Among 10 crystals of space group R-3, which one reaches a refractive index of 2.059, within 0.020? Candidates are calculated one by one with PBEsol in Quantum ESPRESSO 7.5.

From earlier calculations, the band gap of each candidate is already known:

\begin{tabular}{lr}
\hline
candidate & band gap (eV) \\
\hline
TiZnO3 & 3.072 \\
Li3AlH6 & 3.353 \\
AlGaF6 & 6.080 \\
ZnCdC2O6 & 3.240 \\
NbGaF6 & 3.206 \\
LiTaO3 & 4.443 \\
NaPF6 & 7.346 \\
BaTiB2O6 & 2.601 \\
CsAsF6 & 5.099 \\
Ca3WO6 & 3.396 \\
\hline
\end{tabular}

Earlier results for crystals of space group R-3 show that those with a larger band gap mostly have a lower refractive index, which helps guide the choice.

The first candidate is NaPF6, and its refractive index comes out as 1.321. That is too low, so a crystal with a smaller band gap comes next: LiTaO3, whose band gap is 4.443 eV. It gives 2.048. Close enough: this is the crystal that was wanted.